Matching a target Debye temperature within crystals that contain molybdenum

Which of 11 crystals that contain molybdenum has a Debye temperature of 402.30 K, within 3.00 K? I calculate the Debye temperature one candidate at a time with EAM in LAMMPS. I start from the mean nearest-neighbour distances of the candidates, which earlier calculations provide:

| candidate | structure | mean nearest-neighbour distance (Å) |
|---|---|---|
| TiTaMo | P3m1 | 2.767 |
| Ni2Mo3 | C2/m | 2.592 |
| W3Mo4 | R3m | 2.731 |
| Ag2Mo | Immm | 2.805 |
| Ta3WMo3 | R3m | 2.746 |
| Ta2W4Mo | R-3m | 2.732 |
| Ta2WMo3 | Amm2 | 2.747 |
| CuPtMo6 | Pm-3 | 2.567 |
| TaW5Mo2 | I4/mmm | 2.754 |
| W3Mo5 | P2/m | 2.727 |
| W5Mo3 | P2 | 2.736 |

Among crystals that contain molybdenum, a larger mean nearest-neighbour distance has mostly gone with a lower Debye temperature in earlier results. This guides which candidate I try next.

The first candidate is W3Mo5, and its Debye temperature comes out as 419.23 K.

Too high. I pick TaW5Mo2, with a larger mean nearest-neighbour distance of 2.754 Å, and get 374.23 K.

Fitting a straight line to the last two results gives a mean nearest-neighbour distance of about 2.737 Å. The nearest candidate left is W5Mo3, at 2.736 Å, which gives 401.21 K.

This crystal fits the requirement. Search complete.